Task: find the thickness of a film with (0001) faces at which the minimum direct gap of AlGaO3 (R-3) reaches 3.77 eV, within 0.01 eV. Each trial is a PBEsol calculation in Quantum ESPRESSO. The settings that can be run are 4.4, 8.8, 13.3 and 17.7 Å, and nothing in between.

The first run, at 17.7 Å, gives 3.80 eV. Since the starting setting was an extreme one and its result came out too high, the search can only move in one direction. Trying 13.3 Å gives 3.77 eV. The target of 3.77 eV is now met within the tolerance, and the search is complete.